The question here is at which biaxial strain in the (001) plane the band gap of SrTiO3 (I4/mcm) reaches 2.09 eV, within 0.01 eV, and we answer it with LDA calculations in SIESTA 5.4.2. Runs are only possible at the following settings: -3, -2, -1 and 0 %.

The first run, at −2 %, gives 2.07 eV. Because the result is too low and the trend is not yet known, a second calculation follows at −1 %, with 1.99 eV. That was the wrong direction. Going back to the other side, at −3 %, gives 2.13 eV. We have to stop here without a match. The settings −3 % and −2 % sit next to each other, and their results bracket the target of 2.09 eV, but both miss it by more than the tolerance allows. The better one is −2 %, at 2.07 eV, and a straight line between them crosses the target near −2.3 %.